## Crystals of space group R-3m with a chosen density

The task is to find, among 8 crystals of space group R-3m, one with a density of 9.57 g/cm³, within 0.30 g/cm³. Candidates are calculated one by one with MACE-MPA-0 in MACE 0.3.16. Candidates and their known mean atomic mass:

| candidate | mean atomic mass (u) |
|---|---|
| La2AgAu4Pb | 172.6 |
| BSb | 66.3 |
| FeCo2Ni4 | 58.4 |
| AgAsS2 | 61.7 |
| PtIr | 193.7 |
| ZrTiS4 | 44.6 |
| Mg3ZnSi2O8 | 23.0 |
| B6P | 13.7 |

The choice rests on earlier results for crystals of space group R-3m. In these, the mean atomic mass and the density mostly rise together. For AgAsS2, the first candidate, the calculation gives 5.30 g/cm³. Since the result is too low, the next candidate has a higher mean atomic mass. This is BSb, with 66.3 u. Its result: 5.83 g/cm³. The result is below the target. So the next pick is La2AgAu4Pb, with a higher mean atomic mass of 172.6 u. It gives 11.88 g/cm³. The search ends without a match. The results so far and the search rule place the wanted mean atomic mass between 66.3 u and 172.6 u. No untried candidate has a mean atomic mass in that range. The closest result was that of La2AgAu4Pb, at 11.88 g/cm³.